**Tuning the density of Al2O3 (R-3c) through the biaxial strain in the (10-10) plane**

Question: at which biaxial strain in the (10-10) plane does the density of Al2O3 (R-3c) reach 3.866 g/cm³, within 0.004 g/cm³? Calculations with PET-OMAD-S in UPET answer it. Calculations can be done at 0, +0.5, +1 and +1.5 % and at no other settings.

Starting at 0 % gives 3.950 g/cm³.
The value so far is too high. Since stretching a crystal usually lowers its density, the next run uses +1 %, which gives 3.894 g/cm³.
From the last two runs, a straight line points to about +1.50 %. Running at the nearest setting, +1.5 %, gives 3.866 g/cm³.
The target, 3.866 g/cm³, is reached within tolerance, so the search ends here after three runs.

All runs described above, in the order they were made:

| strain (%) | density (g/cm³) |
|---|---|
| 0 | 3.950 |
| 1 | 3.894 |
| 1.5 | 3.866 |